At which biaxial strain in the (0001) plane does the density of states near the Fermi level of Ta3Nb3Pb2 (R32) reach 1.02 states/eV per atom, within 0.02 states/eV per atom? Runs with PBE in VASP answer this. Only the settings -1.2, 0, +1.2 and +2.4 % are available for calculation, and no values in between can be run.

A first run at -1.2 % yields 1.26 states/eV per atom. The first run used the setting at one end of the range, and its result was too high. Only settings on one side remain, so the next run used 0 %, which gave 1.13 states/eV per atom.

The last two runs, joined by a straight line, point to about +1.0 %. At +1.2 %, the nearest available setting, the result is 1.03 states/eV per atom. Since the result is within the tolerance, the search ends.